At which strain along [100] under uniaxial stress does the volume per atom of NiGe (Pnma) reach 13.24 Å³, within 0.01 Å³? We answer this with r2SCAN calculations in the unnamed plane-wave code. Calculations are available only at -1.6, -0.8, 0, +0.8 and +1.6 %.

A first calculation at 0 % yields 13.29 Å³. The result so far is too high. Given that stretching a crystal usually gives it more volume, -1.6 % is run next and yields 13.23 Å³. This meets the target of 13.24 Å³ within tolerance, ending the search after two runs. By interpolation, the value 13.24 Å³ itself corresponds to about -1.333 %.